**Screening crystals of space group P-3m1 that contain nitrogen for a target density of states near the Fermi level**

The question here is which of 10 crystals of space group P-3m1 that contain nitrogen has a density of states near the Fermi level of 0.421 states/eV per atom, within 0.007 states/eV per atom, where the density of states near the Fermi level is calculated with WC in FLEUR one candidate at a time. Before these calculations, all structures were relaxed with PBEsol.

Below, each candidate is shown with its mean atomic mass, known beforehand.

```
candidate  mean atomic mass (u)
Zr2TiN3                      45
HfTiN2                       64
TiNb2CN2                     46
HfNb2CN2                     67
ZrTa2N3                      83
Ti2WN3                       54
HfWN2                        98
ZrV2N3                       39
Zr2HfN3                      67
HfTi2CN2                     52
```

To pick candidates, we rely on what earlier results for crystals of space group P-3m1 that contain nitrogen show: those with a higher mean atomic mass mostly have a lower density of states near the Fermi level. A first calculation for Ti2WN3 gives a density of states near the Fermi level of 0.468 states/eV per atom. The target lies below this value. The next crystal should have a higher mean atomic mass, and HfTiN2, at 64 u, is chosen. Its result is 0.425 states/eV per atom. This crystal meets the tolerance, and the search closes after two runs.